This search determines the pressure that gives Na3InF6 (Fm-3m) a band gap of 5.197 eV within 0.030 eV. Each run is an optB86b-vdW calculation in VASP. Geometries come from a prior relaxation with PBEsol. No runs can be made at settings other than 0, 5, 10 and 20 GPa.

At 20 GPa, the first calculation gives 5.457 eV. The first run used the setting at one end of the range. Its value was too high. Only settings on one side are left, so 5 GPa is next. It gives 5.133 eV. A linear estimate based on the last two runs gives roughly 8.0 GPa. The next run uses 10 GPa, nearest to that, and yields 5.272 eV. The results for 5 GPa and 10 GPa enclose 5.197 eV, yet both fall outside the tolerance, and these two settings are neighbours. The best available result is therefore 5.133 eV, from 5 GPa. On a straight line between the two, the target is reached at about 7.3 GPa.

All runs are summarised below in order of execution.

```
pressure (GPa)  band gap (eV)
20                      5.457
5                       5.133
10                      5.272
```